**Search over the thickness of a film with (11-20) faces for a target mean nearest-neighbour distance in ZrVWC2 (R3m)**

We determine the thickness of a film with (11-20) faces at which the mean nearest-neighbour distance of ZrVWC2 (R3m) reaches 2.057 Å within 0.001 Å, using PBEsol calculations in VASP. Calculations are available only at the following settings: 4.6, 6.2, 7.7 and 9.3 Å.

The search starts at 7.7 Å, giving 2.046 Å. The result is below the target. A single run does not indicate the direction, so 4.6 Å is tested next, giving 2.032 Å.

The last step moved away from the target. The next run, on the other side, at 9.3 Å, gives 2.057 Å. This agrees with the target within the tolerance. The search ends after three runs.